Among 14 crystals of space group P-6m2, the workflow searches for one with a maximum zone-centre phonon frequency without LO shift of 226.3 cm⁻¹ within 30.0 cm⁻¹. The maximum zone-centre phonon frequency without LO shift is obtained from PBE+D3(BJ) calculations in VASP 6.6.1, one candidate at a time. The following table gives the mean nearest-neighbour distance of the candidates, as obtained in earlier calculations.

\begin{tabular}{lr}
\hline
candidate & mean nearest-neighbour distance (Å) \\
\hline
GaInSeS & 2.509 \\
PtSeS & 2.504 \\
GaBPN & 1.847 \\
Ga2TeS & 2.472 \\
MoSnS4 & 2.500 \\
AlBAsN & 1.878 \\
HfTaSe4 & 2.638 \\
GaBAsN & 1.901 \\
ScNbTe4 & 2.853 \\
WSeS & 2.473 \\
GaInSe2 & 2.557 \\
NbSnS4 & 2.537 \\
InBAsN & 2.013 \\
InBPN & 1.970 \\
\hline
\end{tabular}

Earlier results for crystals of space group P-6m2 show that those with a larger mean nearest-neighbour distance mostly have a lower maximum zone-centre phonon frequency without LO shift. The next candidate is chosen with this in mind.

Starting with AlBAsN, the calculated maximum zone-centre phonon frequency without LO shift is 946.7 cm⁻¹. Since the value is too high, a candidate with a larger mean nearest-neighbour distance is chosen next. This is HfTaSe4, whose mean nearest-neighbour distance is 2.638 Å, and its result is 250.9 cm⁻¹. With this result inside the tolerance, the crystal is identified, and the workflow stops after two runs.